## Finding the share of Cs replaced by K at which CsF (rock salt) reaches a target lattice parameter a

Which share of Cs replaced by K gives CsF (rock salt) a lattice parameter a of 5.55 Å? We accept results within 0.03 Å. The calculations use UPET with PET-MAD-S 1.6. The choice is limited to 0, 25, 50, 75 and 100 %. A run at a setting in between is not possible.

The first run, at 50 %, gives 5.74 Å. This lies above the target. A second run at 0 % shows the direction. It gives 6.02 Å. A linear estimate puts the target at about 84 %. We choose the nearest setting, 75 %. The run gives 5.55 Å. This meets the target. The search is over after three runs.